## Picking from crystals of space group R-3c by bulk modulus

Search among 10 crystals of space group R-3c for a bulk modulus of 151.87 GPa, tolerance 3.00 GPa. Each candidate run separately with PBEsol in the unnamed plane-wave code.

The table lists the formation energy for each candidate. These values come from earlier calculations.

| candidate | formation energy (eV/atom) |
|---|---|
| LiWO3 | -2.1812 |
| CuAg2Sn3 | 0.0013 |
| Zr3N | -1.0210 |
| Ni2CuSn3 | -0.2258 |
| LiBiO3 | -1.2457 |
| ScGaO3 | -2.6459 |
| NaBiO3 | -1.1473 |
| CuAu2Sn3 | -0.1571 |
| NiAu2Sn3 | -0.2042 |
| ScInO3 | -2.4864 |

Among crystals of space group R-3c, earlier results link a higher formation energy to a lower bulk modulus in most cases. The choice follows this.

First candidate: Ni2CuSn3. Bulk modulus: 117.88 GPa.

This is below the target, so a crystal with a lower formation energy is next: NaBiO3, with -1.1473 eV/atom. It gives 104.04 GPa.

Wrong direction with NaBiO3, despite its formation energy. Keep searching. Under target, so lower formation energy next. Candidate ScGaO3, formation energy -2.6459 eV/atom. Result: 156.43 GPa.

From the last two results, a straight line points to a formation energy of about -2.5155 eV/atom. Ran ScInO3 (-2.4864 eV/atom): 155.53 GPa.

Too high. Next comes LiWO3, whose formation energy is higher at -2.1812 eV/atom. Its result is 151.42 GPa.

This is the one. We stop here.